### The biaxial strain in the (0001) plane required for a chosen strain normal to the plane in Ge7Sn (P3m1)

At which biaxial strain in the (0001) plane does the strain normal to the plane of Ge7Sn (P3m1) come to -0.5 %, to within 0.1 %? We answer this question with PBE calculations in GPAW. The search is restricted to the settings at which runs can be performed, namely -3, -1.5, +1.5 and +3 %.

The calculation at +3 %, our starting point, gives -1.0 %.

Because a crystal that is stretched in a plane usually gets thinner across it, a result that is too low tells us on which side of the current setting to look. The next run uses -1.5 % and yields 0.6 %.

A straight line through the last two runs reaches the target at about +1.6 %. The nearest available setting is +1.5 %, which gives -0.5 %.

The result is within the tolerance, so the target of -0.5 % is met and no further runs are needed.